For BiTeCl (P6_3mc), the aim is to find the strain along [0001] under uniaxial stress at which the minimum direct gap comes to 1.624 eV, within 0.006 eV, using r2SCAN+D3(BJ) calculations in VASP 6.6.1. Only the settings -0.75, 0, +0.75 and +1.5 % were available for the runs.

The first run, at 0 %, gives 1.542 eV. This is too low, and a single run does not show which way to go, so a second run is made at −0.75 %. It gives 1.501 eV.

A straight line through the last two runs reaches the target at about +1.50 %. The nearest available setting is +1.5 %, and it gives 1.623 eV. This is within the tolerance, so the search ends here.

The complete set of runs, arranged in the order in which they were made, is given in the table that follows.

| strain (%) | minimum direct gap (eV) |
|---|---|
| 0 | 1.542 |
| −0.75 | 1.501 |
| 1.5 | 1.623 |